Mean nearest-neighbour distance of YAl2GaO6 (R32) as a function of biaxial strain in the (0001) plane

I ran PBE in VASP to find the biaxial strain in the (0001) plane at which YAl2GaO6 (R32) reaches a mean nearest-neighbour distance of 1.972 Å. The tolerance was 0.001 Å. I can only run it at 0, +1, +2 and +3 %.

At 0 %, the first result is 1.957 Å. Right now the value is too low. Since stretching a crystal usually moves its atoms apart, I moved to +1 %. The value there is 1.965 Å. Drawing a straight line through the last two points puts the target near +1.9 %. The nearest setting I can use is +2 %. It gives 1.972 Å. This is close enough to 1.972 Å. The search ends after three runs.